For Ba2LaNbO6 (C2/m), the goal is a volume per atom of 16.93 Å³ within 0.03 Å³, and PET-OMat-S calculations in UPET are used to find the biaxial strain in the (010) plane that achieves it. Because the runs could be performed only at -1.5, -0.75, 0, +0.75 and +1.5 %, the search for the wanted value is restricted to these settings.

Starting at 0 %, the calculation returns 16.66 Å³. The value so far was too low. Because stretching a crystal usually gives it more volume, the next run used +1.5 %, which gave 16.95 Å³. This lies within the tolerance, so the search ends here. An interpolation between the runs places an exact value of 16.93 Å³ at roughly +1.397 %.